At which share of Zr replaced by Hf does Zr3O (R-3c) attain a density of states near the Fermi level of 0.411 states/eV per atom (tolerance 0.007 states/eV per atom)? This is addressed with r2SCAN calculations performed in VASP. Calculations are available only at the following settings: 0, 33.3, 50, 83.3 and 100 %.

The first setting, 100 %, yields 0.390 states/eV per atom.

An extreme setting was tried first. Its result was too low, which leaves only the settings on one side of it. Of these, 50 % is run next and gives 0.456 states/eV per atom.

From a straight line through the last two runs, the target lies at about 84 %. The run at 83.3 %, the closest available setting, gives 0.411 states/eV per atom.

With 0.411 states/eV per atom at 83.3 %, the search ends after three runs.